### Matching a target ionisation energy across films that contain aluminium

We search 13 films that contain aluminium for one with an ionisation energy of 6.943 eV, within 0.100 eV, and calculate each candidate in turn with HSE06@PBE in GPAW 26.7.0. A relaxation with PBEsol provides the crystal structures for these calculations. The table below lists the band gap of each candidate from earlier calculations.

```
candidate             crystal structure                     film  band gap (eV)
Al2GaInP4(010)                       Cm                    5.9 Å          1.190
Al2In3As2P3(010)                     Cm                    6.1 Å          1.117
AlGaInN3(001)                      P2_1                    9.8 Å          2.794
AlHO2(001)                         Pa-3                    9.5 Å          6.001
AlSb(11-20)                    wurtzite                    8.7 Å          1.798
Al2InAs2P(010)                       Cm                    4.1 Å          2.601
Al2Ga2In2Sb3As3(100)                  –   8 Å, Sb at the surface          0.925
GaAlSb2(11-20)                     P3m1                    4.3 Å          1.961
AlAsN2O(010)                         Cc                    8.7 Å          3.560
AlGaSbAs(11-20)                       –   8 Å, Sb at the surface          1.035
LiAlS2(11-20)                      P3m1                    5.6 Å          3.995
AlGa2InO6(100)                        –  13 Å, Al at the surface          3.669
LiAlO2(11-20)                      R-3m                    7.0 Å          4.914
```

Among films that contain aluminium, a larger band gap mostly goes with a higher ionisation energy, according to earlier results. This guides which candidate we try.

For Al2GaInP4(010), the first candidate, we get 5.953 eV.

Since the value is too low, we try Al2InAs2P(010), which has a larger band gap (2.601 eV). It gives 5.986 eV.

The result is too low. Next comes LiAlS2(11-20), whose band gap is larger at 3.995 eV, and it yields 7.090 eV.

From the last two points, a straight line gave about 3.809 eV for the band gap at the target. AlGa2InO6(100), with 3.669 eV, was nearest among those left and gave 7.880 eV.

For AlGa2InO6(100), the value goes the wrong way, which shows that the band gap is not all that counts. We need a lower result, so we take AlGaInN3(001), with a smaller band gap of 2.794 eV. The calculation gives 6.952 eV.

This is the crystal we look for, and no further candidates are needed.